We look for the biaxial strain in the (001) plane that brings the mean nearest-neighbour distance of AlGa2SbP2 (Imm2) to 2.426 Å (tolerance 0.001 Å), calculating with PBEsol in the unnamed code. The choice is limited to -2.25, -1.5, -0.75 and 0 %. Settings in between can't be run.

Run one is at -1.5 % and yields 2.411 Å. So far the result is too low. We know that stretching a crystal usually moves its atoms apart. That points to 0 %, which gives 2.425 Å. That matches 2.426 Å within the tolerance, so no more runs are needed.